This section searches 11 crystals of space group P-6m2 that contain nitrogen for a density of states near the Fermi level of 0.11 states/eV per atom, with a tolerance of 0.02 states/eV per atom. We compute the density of states near the Fermi level of one candidate after another with rev-vdW-DF2 in VASP. Earlier calculations give the volume per atom of each candidate, as the following table lists.

```
candidate  volume per atom (Å³)
BaSiN2                     22.8
YAlB2N4                    11.7
VMnBr2N2                   17.2
CaSiN2                     18.9
NbIN                       19.7
SrSiN2                     21.0
MgSiN2                     13.3
Al2B2SbN3                  14.2
CoBN2                      10.8
BeSiN2                      9.6
InBPN                      17.6
```

Within crystals of space group P-6m2 that contain nitrogen, a crystal with a larger volume per atom mostly also has a higher density of states near the Fermi level, according to earlier results. The choice of the next candidate rests on this. A first calculation, for SrSiN2, returns 0.52 states/eV per atom. Too high a value calls for a smaller volume per atom. With 13.3 Å³, MgSiN2 fits, and its calculation yields 0.67 states/eV per atom. Here MgSiN2 departs from the expected trend and moves away from the target, so more than the volume per atom matters. The search continues. Since the result exceeds the target, the next candidate has a smaller volume per atom. We take BeSiN2 (9.6 Å³) and find 0.10 states/eV per atom. The crystal therefore satisfies the condition, and the search stops here.